# A screen of crystals that contain niobium for a chosen formation energy

Target: a formation energy of -2.308 eV/atom, within 0.100 eV/atom, from a pool of 14 crystals that contain niobium. Each run covers one candidate, using PBEsol in Quantum ESPRESSO. Each candidate's mean atomic mass is known beforehand and given below.

| candidate | mean atomic mass (u) |
|---|---|
| Nb3Mo3CN5 (P4mm) | 54.05 |
| Zr4HfNbN6 (Cm) | 60.03 |
| K2TaNbO6 (Pm) | 44.80 |
| LiNbO3 (P4/mbm) | 29.57 |
| Nb2W (I4/mmm) | 123.22 |
| Ta3Nb2C5 (Immm) | 78.87 |
| NbCuO3 (R3c) | 40.89 |
| Nb3CN2 (C2/m) | 53.12 |
| Nb2AsP (Imm2) | 72.93 |
| NbVMo (I4mm) | 79.93 |
| KSrNbBiO6 (F-43m) | 52.46 |
| NaTaNbAgO6 (R3) | 50.07 |
| NbGaO4 (I-4m2) | 37.77 |
| NbAs (rock salt) | 83.91 |

Earlier results for crystals that contain niobium show that those with a higher mean atomic mass mostly have a higher formation energy. This guides the choice of candidates. Starting from Nb2W, the calculated formation energy is -0.039 eV/atom. With the result too high, we turn to Zr4HfNbN6, which has a lower mean atomic mass (60.03 u). Result: -1.846 eV/atom. A linear estimate based on the last two results gives a mean atomic mass of about 43.87 u. Of the remaining crystals, K2TaNbO6 is closest at 44.80 u, and its result is -2.686 eV/atom. The linear estimate from the last two results is a mean atomic mass of about 51.65 u. KSrNbBiO6, with 52.46 u, is nearest among those left and gives -2.160 eV/atom. A straight line through the last two results puts the target at a mean atomic mass of about 50.30 u. Of the candidates left, NaTaNbAgO6 comes nearest with 50.07 u, and it gives -2.293 eV/atom. This crystal is the one sought, so the search ends after five runs.